## Matching a desired formation energy within a set of crystals of space group Cm that contain carbon

The question here is which of 13 crystals of space group Cm that contain carbon has a formation energy of −0.556 eV/atom, to within 0.090 eV/atom. I calculated the formation energy of the candidates one after another with LDA, using VASP 6.6.1.

The mean nearest-neighbour distance of every candidate is known from earlier calculations and is given in the following table.

| candidate | mean nearest-neighbour distance (Å) |
|---|---|
| Si7Ge8C | 2.2641 |
| Zr6HfCN6 | 2.2510 |
| SiSnPbC | 2.2376 |
| Ge3C5 | 1.7659 |
| SnGeSiC | 2.1185 |
| Ti3Mo3C5 | 2.0434 |
| Si3Ge2Sn3PbC3 | 2.1244 |
| TaNb3C2N2 | 2.0780 |
| Ta4NbMoC6 | 2.1867 |
| Si7Ge3SnC5 | 2.0127 |
| Si3GeSn3Pb2C3 | 2.1584 |
| ZrHf5C3N3 | 2.2421 |
| GeC7 | 1.5912 |

Earlier results for crystals of space group Cm that contain carbon show that those with a larger mean nearest-neighbour distance mostly have a lower formation energy. I used this trend to guide the choice of candidates.

I began with Zr6HfCN6 and found a formation energy of −2.035 eV/atom. This is too low, so I turned to a crystal with a smaller mean nearest-neighbour distance: Ti3Mo3C5, whose mean nearest-neighbour distance is 2.0434 Å. It gave −0.621 eV/atom. The crystal thus meets the criterion, and the search was complete after two runs.